Screening elemental crystals for a target Young's modulus

Among 10 elemental crystals, we look for one whose Young's modulus is 157.54 GPa, give or take 6.00 GPa, using PBE in GPAW to calculate one candidate after another.

From earlier calculations, the volume per atom of each candidate is already known:

| candidate | structure | volume per atom (Å³) |
|---|---|---|
| Sn | fcc | 27.9 |
| Hf | P6/mmm | 22.4 |
| Sr | fcc | 54.7 |
| Li | bcc | 20.3 |
| Pb | diamond | 43.5 |
| Rh | fcc | 14.2 |
| Ba | bcc | 63.5 |
| Ti | P6/mmm | 17.1 |
| Na | I4/mmm | 37.0 |
| Cu | hcp | 12.1 |

Earlier results for elemental crystals show that those with a larger volume per atom mostly have a lower Young's modulus. This guides the choice of the next candidate. We begin with Rh. Its Young's modulus comes out as 378.39 GPa. That is too high, so the next candidate should have a larger volume per atom: Pb, at 43.5 Å³. It gives 23.96 GPa. A straight-line estimate from the last two runs calls for a volume per atom of around 32.5 Å³. Next comes Na, the nearest remaining candidate at 37.0 Å³, which gives 7.25 GPa. Against the rule of thumb, Na takes us further from the target. The volume per atom is evidently not the only thing that counts, and the search continues. Since the result is too low, the search turns to Ti, whose volume per atom is smaller at 17.1 Å³. Its result is 158.99 GPa. This is the crystal the search was looking for, found after four runs.